Finding the pressure that gives ZrHf2O6 (I4/mmm) a wanted mean nearest-neighbour distance

For ZrHf2O6 (I4/mmm), we search for the pressure that yields a mean nearest-neighbour distance of 2.1642 Å, allowing a deviation of 0.0010 Å. Each trial is a calculation with r2SCAN in VASP 6.6.1. The settings available for the runs are limited to 0, 4, 8 and 12 GPa.

The search opens with a run at 0 GPa, and the result is 2.1845 Å.

The result up to this point is too high. It is known that pressure usually brings the atoms closer together, so the setting has to be shifted accordingly, and with 8 GPa the calculation gives 2.1644 Å. With this result inside the tolerance, the search stops, having taken two runs in total.